**Tuning the mean nearest-neighbour distance of W2SeS3 (P3m1) by share of W replaced by Nb**

The task is to determine the share of W replaced by Nb that brings the mean nearest-neighbour distance of W2SeS3 (P3m1) to 2.4428 Å, allowing a deviation of 0.0030 Å. Each run is a PBE+D3(BJ) calculation in the unnamed code. Consider only 0, 25, 50, 75 and 100 %, since runs at any other setting are not possible here.

The first run, at 75 %, gives 2.4721 Å. Too high. To learn which way to move, a second run follows at 100 %, giving 2.4876 Å. The line through the two most recent results meets the target at roughly 28 %. Rounded to an available setting, this is 25 %, giving 2.4431 Å. The result is within the tolerance of the target value, so no further run is needed. The search took three runs.

The complete sequence of runs is summarized below.

| share replaced (%) | mean nearest-neighbour distance (Å) |
|---|---|
| 75 | 2.4721 |
| 100 | 2.4876 |
| 25 | 2.4431 |